Matching a required density of states near the Fermi level of NaPd3 (I4/mmm) through the biaxial strain in the (001) plane

Using PBEsol in GPAW, we searched for the biaxial strain in the (001) plane at which the density of states near the Fermi level of NaPd3 (I4/mmm) came to 1.20 states/eV per atom, within 0.01 states/eV per atom. We were able to run the calculations at 0, +1, +2 and +3 % and at no other settings.

At 0 %, the first calculation gave 1.15 states/eV per atom. Since the first run had been at the end of the available settings and its value was too low, the remaining candidates all lay on one side. Running +2 % next gave 1.25 states/eV per atom.

A linear estimate from the last two runs put the target at about +1.0 %. The closest setting available was +1 %, and the run there gave 1.20 states/eV per atom. This met the target: at +1 %, the value was 1.20 states/eV per atom, after three runs in total.